The aim was to find the biaxial strain in the (11-20) plane for which the mean nearest-neighbour distance of RhRu (R-3m) equals 2.686 Å within 0.002 Å. All runs used PBE in CP2K. Calculations are available only at the following settings: -2.25, -1.5, -0.75 and 0 %.

The first setting, 0 %, gives a value of 2.700 Å. It is known that stretching a crystal usually moves its atoms apart. As the value so far was too high, the search moved to -1.5 %, where the result was 2.673 Å. The straight line through the last two points meets the target at roughly -0.78 %. We therefore ran -0.75 %, the nearest available setting, and obtained 2.687 Å. This agrees with the target of 2.686 Å within the tolerance, and the search ends after three runs.